Which of these 9 point defects in crystals that contain titanium has a defect formation energy of 4.3 eV, within 0.2 eV? To find out, I calculate the defect formation energy for one candidate at a time with SevenNet-l3i5 in SevenNet 0.13.0.

Here is the outward shift of the neighbours of each candidate, as known from earlier calculations:

| candidate | crystal structure | defect | mean outward shift of neighbours (Å) |
|---|---|---|---|
| ZrTiN2 | P4/mmm | Zr-on-Ti antisite, cell of 32 atoms | 0.05 |
| LiTi2O4 | spinel | O vacancy, cell of 27 atoms | 0.11 |
| Ti4PdPt3Ge4 | P-43m | Pd-on-Ge antisite, cell of 24 atoms | 0.09 |
| Zr2TiPtSi4 | Pm | Zr-on-Ti antisite, cell of 32 atoms | 0.05 |
| Mg2TiO4 | Imma | Mg-on-Ti antisite, cell of 28 atoms | 0.09 |
| MgTiO3 | C2/m | O vacancy (4-fold site), cell of 29 atoms | 0.12 |
| TiTaNbC3 | Pm | C vacancy (site 3 of 6), cell of 23 atoms | 0.09 |
| TiCoSi | P-62m | Co vacancy, cell of 26 atoms | 0.00 |
| Ti2CS | P6_3/mmc | Ti vacancy, cell of 31 atoms | 0.07 |

The choice was guided by earlier results for point defects in crystals that contain titanium, where those with a larger outward shift of the neighbours mostly had a higher defect formation energy.

1. I started with the Mg-on-Ti antisite in Mg2TiO4, which gave 6.2 eV.
2. Since the result is above the target, I moved to a smaller outward shift of the neighbours and took the Ti vacancy in Ti2CS (0.07 Å), which gave 4.3 eV.

Since that is close enough to 4.3 eV, this crystal is the one the search was meant to find, and the search ends after two runs.